The search concerns Sb (R-3m): which pressure gives a mean nearest-neighbour distance of 2.9312 Å, within 0.0007 Å? It is carried out with PBE+D3(BJ) in CP2K 2026.2. The available settings are limited to 0, 0.5, 1 and 2 GPa.

The first run is made at 0 GPa. Result: 2.9450 Å. So far the result is too high. It is known that pressure usually brings the atoms closer together. The next setting was therefore 1 GPa, which gave 2.9381 Å. The last two runs, joined by a straight line, point to about 2.00 GPa. At 2 GPa, the nearest available, 2.9313 Å is obtained. This result lies within the tolerance, so no further runs are needed. Total: three runs.